For SiGeSn2 (Pmm2), we are looking for the strain along [001] under uniaxial stress that gives a transverse strain of -0.13 % within 0.03 %. Each run is a PBE calculation in VASP. For now, the set of settings we can run is limited to -1, -0.5, +0.5 and +1 %.

At -1 %, the starting point, the result is 0.30 %.

So far the result is too high. Since a crystal that is stretched in one direction usually shrinks across it, we moved to +0.5 % next, and that gave -0.15 %.

That result falls inside the tolerance, which completes the search.